The target is a maximum zone-centre phonon frequency without LO shift of 527.74 cm⁻¹ ± 2.00 cm⁻¹ for Ti2O (CdI2 type). The required biaxial strain in the (0001) plane is found from PET-OMAD-S runs in UPET. Calculations are available only at -4.5, -3, -1.5 and 0 %.

The run at -3 % returns 539.12 cm⁻¹. Since the result is too high and a single run fixes no direction, -4.5 % is tried next and gives 546.25 cm⁻¹. Linear estimation puts the target at about -0.6 %. The nearest setting available is 0 %, giving 514.22 cm⁻¹. A straight line through the last two runs reaches the target at about -1.9 %. The nearest available setting, -1.5 %, gives 527.30 cm⁻¹. The target is reached at -1.5 %, with 527.30 cm⁻¹.